Worked example: a target maximum zone-centre phonon frequency without LO shift among crystals that contain silver

Find, among 11 crystals that contain silver, one with a maximum zone-centre phonon frequency without LO shift of 153.98 cm⁻¹ within 9.00 cm⁻¹. Each candidate is calculated in turn with PET-MAD-S 1.6 in UPET 0.3.1. From earlier calculations, the candidates have the following values of mean nearest-neighbour distance.

```
candidate    structure  mean nearest-neighbour distance (Å)
InAgSe2         P4/nmm                               2.6963
Cu2Ag3AuSn2         Pm                               2.7770
AgAu3Se2          R-3m                               2.7292
CdAg2SiSe4         I-4                               2.4306
CuAg2Sn           Pmm2                               2.8375
AlCdAgTe3           Cm                               2.6752
LuNb4AgO12         P-1                               1.8756
SrAgSeBr        P4/nmm                               2.9292
InAg7            Fm-3m                               2.9396
Cu2AgAuSn2        I4mm                               2.7046
LiAlAg2        Heusler                               2.7244
```

Earlier results for crystals that contain silver show mean nearest-neighbour distance and maximum zone-centre phonon frequency without LO shift mostly moving in opposite directions: a larger mean nearest-neighbour distance, a lower maximum zone-centre phonon frequency without LO shift. The next candidate is chosen accordingly.

We start with LiAlAg2: 364.97 cm⁻¹.

This is too high, so a crystal with a larger mean nearest-neighbour distance comes next: InAg7, with a mean nearest-neighbour distance of 2.9396 Å. It gives 159.66 cm⁻¹.

Its value matches 153.98 cm⁻¹ within the tolerance, so this is the crystal looked for.